A search by change in volume per atom among point defects in crystals that contain cadmium

We search 10 point defects in crystals that contain cadmium for one whose change in volume per atom equals -2.39 % within 0.10 %. Each candidate in turn gets a calculation with HISS in the unnamed plane-wave code.

The table below lists the distance to the site's neighbours of every candidate, taken from earlier calculations.

| candidate | crystal structure | defect | mean distance to neighbours (Å) |
|---|---|---|---|
| CdTe | wurtzite | Ga-doped, cell of 36 atoms | 2.81 |
| CdS | rock salt | Ca-doped, cell of 32 atoms | 2.79 |
| CdAg2SnSe2S2 | Fmm2 | O-doped, cell of 32 atoms | 2.27 |
| CdSnAs2 | I-42d | In-doped, cell of 32 atoms | 2.61 |
| In4CdP4S | R3m | Al-doped, cell of 40 atoms | 2.40 |
| CdSiP2 | I-42d | Mo-doped, cell of 40 atoms | 2.39 |
| In2CdO4 | spinel | 12.5% Ga | 2.02 |
| CdAg2GeTe4 | I-42m | Sn-doped, cell of 32 atoms | 2.75 |
| CdSe | rock salt | S-doped, cell of 54 atoms | 2.77 |
| Zn3Cd2Se4S | R3m | Mg-doped, cell of 40 atoms | 2.48 |

Earlier results for point defects in crystals that contain cadmium guide the search. In these crystals, the change in volume per atom is mostly larger when the distance to the site's neighbours is larger.

We begin with In-doped CdSnAs2 and obtain -0.04 %.

Too high, so we pick a crystal with a smaller distance to the site's neighbours, namely In2CdO4 with 12.5% Ga at 2.02 Å. It yields -2.40 %.

That matches the target of -2.39 %, and the search stops after two runs.